The maximum zone-centre phonon frequency without LO shift of crystals of three elements: selecting a candidate with a desired value

The search covers 9 crystals of three elements, of which one with a maximum zone-centre phonon frequency without LO shift of 688.0 cm⁻¹, to within 30.0 cm⁻¹, is required. Each candidate is calculated individually with revPBE+D3(BJ) in CP2K.

For each candidate, the mean nearest-neighbour distance has been determined in earlier calculations. These values are collected below.

| candidate | mean nearest-neighbour distance (Å) |
|---|---|
| SiGeO4 (Cmmm) | 1.811 |
| Cd5TeSe4 (I-4m2) | 2.666 |
| Ba2SbI (P4/mmm) | 3.470 |
| TlPbBr3 (cubic perovskite) | 3.172 |
| LaAlO3 (cubic perovskite) | 2.046 |
| CuAuSn2 (P-3m1) | 2.672 |
| In2AsN (P-4m2) | 2.338 |
| ZnSiN2 (P3m1) | 1.772 |
| ZnGeN2 (P3m1) | 1.877 |

For crystals of three elements, earlier results suggest that a larger mean nearest-neighbour distance usually accompanies a lower maximum zone-centre phonon frequency without LO shift, and the candidates are chosen with this in mind.

The first candidate is SiGeO4, for which the maximum zone-centre phonon frequency without LO shift comes out as 879.0 cm⁻¹. This result is too high, so a crystal with a larger mean nearest-neighbour distance is taken next: LaAlO3, with a mean nearest-neighbour distance of 2.046 Å. It gives 684.0 cm⁻¹. Accordingly, this is the crystal that was looked for, and no further candidates need be examined.